Using LAK in VASP 6.6.1, we calculate the ionisation energy of 10 films that contain calcium one after another until one reaches 5.23 eV within 0.10 eV. A relaxation with r2SCAN provides the crystal structures used here.

The following table gives the band gap of each candidate as obtained in earlier calculations.

| candidate | crystal structure | film | band gap (eV) |
|---|---|---|---|
| CaC2(110) | I4/mmm | 10.8 Å | 2.0 |
| CaCl2(010) | Pnnm | 19.2 Å | 5.9 |
| SrCaTe2(001) | – | 13 Å, Ca at the surface | 2.4 |
| CaGaGeH(11-20) | P3m1 | 10.4 Å | 0.7 |
| CaMoO4(001) | I4_1/a | 11.3 Å | 3.8 |
| CaCd2P2(11-20) | P-3m1 | 8.5 Å | 1.2 |
| CaZn2P2(11-20) | P-3m1 | 8.0 Å | 1.8 |
| Ca2AuBi(110) | Heusler | 5.3 Å | 0.2 |
| CaSO4(100) | Cmcm | 3.5 Å | 5.8 |
| CaCN2(11-20) | R-3m | 7.4 Å | 3.2 |

For films that contain calcium, earlier results link a larger band gap to a higher ionisation energy in most cases, which directs the search.

The first candidate, CaZn2P2(11-20), gives 4.49 eV.

The value falls short of the target, and we choose SrCaTe2(001), whose band gap is larger at 2.4 eV. It gives 5.16 eV.

The result identifies this crystal as the one sought.